### Screening crystals that contain cobalt for a given density

Candidates: 10 crystals that contain cobalt. Wanted: a density of 6.7 g/cm³, allowing 0.2 g/cm³. Each is calculated in turn with WC in GPAW 26.7.0. Each candidate's mean atomic mass, known beforehand, is listed below.

```
candidate    structure  mean atomic mass (u)
CaCo2O4         spinel                    32
ZrCo6Si2Ge4      P-6m2                    61
ZrGa5Co         P4/mmm                    71
CoCu2        CdI2 type                    62
CoGe         CsCl type                    66
CaCo2Se4        spinel                    68
AlCo              R-3m                    43
ZrCo6Ge6        P6/mmm                    68
CoSi2         fluorite                    38
ZrCo6Si5Ge        P6mm                    51
```

Guide for the search: among crystals that contain cobalt, the mean atomic mass and the density have mostly risen together in earlier results, a higher mean atomic mass going with a higher density.

1. Began with CaCo2O4 and got 5.0 g/cm³.
2. Too low, so next a crystal with a higher mean atomic mass: AlCo (mean atomic mass 43 u), which gives 5.9 g/cm³.
3. Linear estimate from the last two results: target near a mean atomic mass of 53 u. Closest remaining candidate is ZrCo6Si5Ge (51 u). Result: 7.0 g/cm³.

Search closed without a match. Going by the results so far and the rule used to guide the search, the crystal sought should have a mean atomic mass between 43 u and 51 u, but none of the untried candidates falls in that range. Closest result: ZrCo6Si5Ge, at 7.0 g/cm³.